Using PET-OMAD-S in UPET, we seek the pressure for which the lattice parameter a of ScInSeO2 (P2/m) comes to 4.1535 Å, allowing a tolerance of 0.0200 Å. Only the settings 0, 5, 10, 15 and 20 GPa were available for the calculations, and any answer must be drawn from them.

The search opens with a run at 0 GPa, which gives 4.2529 Å. The value so far was too high. Because pressure usually shortens the lattice parameters, the next run used 10 GPa, which gave 4.0707 Å. From the last two runs, a linear estimate puts the target at roughly 5.5 GPa. At 5 GPa, the closest setting available, the result is 4.1530 Å. That is close enough to the target of 4.1535 Å, and the search is complete after three runs.